Which of 13 films that contain aluminium has a minimum direct gap of 1.21 eV, within 0.10 eV? The minimum direct gap is calculated for one candidate at a time with PBE in Quantum ESPRESSO.

From earlier calculations, the candidates have the following mean nearest-neighbour distances.

| candidate | crystal structure | film | mean nearest-neighbour distance (Å) |
|---|---|---|---|
| TaAlO4(110) | I4_1md | 4.6 Å | 1.8489 |
| AlInSbP(11-20) | P3m1 | 6.4 Å | 2.5139 |
| AlIn2AsP2(11-20) | P3m1 | 10.4 Å | 2.4773 |
| LiAlO2(001) | P4_12_12 | 4.7 Å | 1.7415 |
| AlP(11-20) | wurtzite | 11.7 Å | 2.3491 |
| Al2O3(0001) | R-3c | 17.5 Å | 1.8416 |
| AlIn3P4(010) | Cm | 10.3 Å | 2.4627 |
| Al2Ga3P5(11-20) | R3m | 3.9 Å | 2.3045 |
| ScAlGaN3(11-20) | P3m1 | 6.1 Å | 1.9315 |
| InAlN2(11-20) | P3m1 | 5.0 Å | 1.9146 |
| Al5As2P3(100) | Imm2 | 4.0 Å | 2.3312 |
| YAlGaN3(100) | P2_1 | 15.3 Å | 1.9528 |
| NbAlO4(100) | C2/m | 5.8 Å | 1.8562 |

Earlier results for films that contain aluminium show that those with a larger mean nearest-neighbour distance mostly have a smaller minimum direct gap, which guides the choice of candidates.

Starting with TaAlO4(110), the result is 3.92 eV. Too high, so the search turns to a larger mean nearest-neighbour distance, choosing AlIn3P4(010) (2.4627 Å), which gives 1.32 eV. The last two results, joined by a straight line, point to a mean nearest-neighbour distance near 2.4887 Å. Among those left, AlIn2AsP2(11-20) at 2.4773 Å is closest, and it gives 1.25 eV. This crystal is therefore the one sought, and the search ends.